This search determines the biaxial strain in the (100) plane that gives HfTi3O8 (C2/m) a band gap of 2.01 eV within 0.01 eV. Each run is a PBE calculation in CP2K. Before the present calculations, each structure was relaxed with PBEsol. Results can be obtained for -2, -1, 0, +1 and +2 %, and for no setting in between or beyond.

A first run at 0 % yields 1.93 eV.
The result lies below the target. With only one run the trend is unknown, so -1 % is tried next and gives 1.96 eV.
From a straight line through the two latest points, the target lies at about -2.7 %. At -2 %, the nearest setting, the result is 2.01 eV.
With this result the target of 2.01 eV is met within the tolerance, after three runs in total.